This section reports on a search among 13 crystals of space group P3m1 for one with a Young's modulus of 180.1 GPa, with a tolerance of 6.0 GPa. Each candidate is calculated in turn with HSE06 in the unnamed plane-wave code. The table below records the mean nearest-neighbour distance of the candidates, taken from earlier calculations.

```
candidate   mean nearest-neighbour distance (Å)
MgHfN2                                    2.074
MgTiN2                                    2.016
AgGaS2                                    2.446
Ta2NbSiC4                                 2.001
VMoSi2C4                                  1.898
MgZrN2                                    2.082
InNiAuSn                                  2.622
Al2GaSbAs2                                2.493
AlWN2                                     1.888
ZrCuN2                                    2.027
AlB2SbAs2                                 2.204
GaB2SbAs2                                 2.146
ZrZnN2                                    2.040
```

The choice among the candidates draws on earlier results for crystals of space group P3m1, in which those with a larger mean nearest-neighbour distance mostly have a lower Young's modulus.

The first candidate is MgZrN2, whose Young's modulus comes out as 197.8 GPa. As the value is too high, the search moved to a larger mean nearest-neighbour distance, taking GaB2SbAs2 (2.146 Å). The outcome was 182.8 GPa. As this agrees with the target of 180.1 GPa, the crystal in question is the one sought, found after two runs.